This search looks for the biaxial strain in the (0001) plane that gives W6Mo (R-3) a mean nearest-neighbour distance of 2.6948 Å ± 0.0050 Å. The runs are made with r2SCAN in VASP. Runs are possible only at 0, +1.5, +3 and +4.5 %.

The first run is at 0 % and gives 2.7421 Å. The first run used a setting at one end of the range. Its value was too high. Only settings on one side remain. The next run uses +1.5 %. It gives 2.7118 Å. A straight line through the last two runs reaches the target near +2.3 %. The nearest available setting is +3 %, which gives 2.6855 Å. The settings +1.5 % and +3 % are neighbours. The target 2.6948 Å lies between their results. Neither result is within the tolerance. The closest is +3 %, with 2.6855 Å. A straight line between the two results reaches 2.6948 Å at about +2.5 %.